**Finding a crystal with the right energy above the bulk among sheets that contain tungsten**

We have 11 sheets that contain tungsten, and we want the one whose energy above the bulk comes to 0.58 J/m², give or take 0.01 J/m². Each candidate gets its own PET-OMat-S+D3(BJ) calculation in UPET. We start from what earlier calculations tell us about the mean nearest-neighbour distance of each candidate:

| candidate | form | mean nearest-neighbour distance (Å) |
|---|---|---|
| WMoTe4 | single layer | 2.72 |
| W3TeS5 | single layer | 2.44 |
| HfW2O8 | 3 layers | 1.82 |
| W2MoSeS5 | 2 layers | 2.42 |
| WMoTe2S2 | single layer | 2.51 |
| WMo2Se3S3 | single layer | 2.44 |
| W2MoS6 | 2 layers | 2.40 |
| WS2 | 4 layers | 2.41 |
| WSe2 | 3 layers | 2.54 |
| W2MoSe3S3 | 2 layers | 2.44 |
| W2Se3S | single layer | 2.47 |

We can use a trend from earlier results: among sheets that contain tungsten, the mean nearest-neighbour distance and the energy above the bulk mostly rise together. So when the energy above the bulk should be higher, we pick a candidate whose mean nearest-neighbour distance is larger.

Starting with W2Se3S, the energy above the bulk is 0.53 J/m². As the result falls short of the target, WMoTe4, with a larger mean nearest-neighbour distance of 2.72 Å, is calculated next and gives 0.58 J/m². That settles it: this is the crystal we were looking for, found after two runs.